This section searches 10 crystals of two elements for a density of 5.742 g/cm³, with a tolerance of 0.400 g/cm³. We compute the density of one candidate after another with r2SCAN in VASP. The following table lists the mean atomic mass of each candidate, which is known beforehand.

```json
[
  {"candidate": "Al2O3 (R-3)", "mean atomic mass (u)": 20},
  {"candidate": "SnO2 (I4_1/amd)", "mean atomic mass (u)": 50},
  {"candidate": "LaC (WC type)", "mean atomic mass (u)": 75},
  {"candidate": "BeAu (P2_13)", "mean atomic mass (u)": 103},
  {"candidate": "TiH (zinc blende)", "mean atomic mass (u)": 24},
  {"candidate": "Na2S (antifluorite)", "mean atomic mass (u)": 26},
  {"candidate": "Ti3Si (Fm-3m)", "mean atomic mass (u)": 43},
  {"candidate": "TaN (NiAs type)", "mean atomic mass (u)": 97},
  {"candidate": "LiF (P6_3/mmc)", "mean atomic mass (u)": 13},
  {"candidate": "InAs (zinc blende)", "mean atomic mass (u)": 95}
]
```

For crystals of two elements, previous results indicate that mean atomic mass and density mostly rise together, so that a higher mean atomic mass points to a higher density. This serves as a guide in the search.

1. A first calculation, for Ti3Si, returns 4.637 g/cm³.
2. Since the result falls short of the target, the next candidate has a higher mean atomic mass. We take SnO2 (50 u) and find 6.105 g/cm³.

This is the crystal the search looks for, and the search ends after two runs.